For TiNiSi (Pnma) we are looking for the pressure that gives a lattice parameter c of 6.93 Å, with a tolerance of 0.01 Å. The calculations use PBE in GPAW 26.7.0. Keep in mind that runs are possible only at 0, 3, 6 and 9 GPa, and at no other setting.

We begin at 0 GPa, which gives 7.03 Å. The value so far is too high. We know that pressure usually shortens the lattice parameters, so the next setting should be on the side this points to. That is 3 GPa, and it gives 7.00 Å.

Putting a straight line through the last two results puts the target at roughly 10.0 GPa. The closest setting is 9 GPa, and there we get 6.93 Å. This result is close enough to the target of 6.93 Å, which ends the search.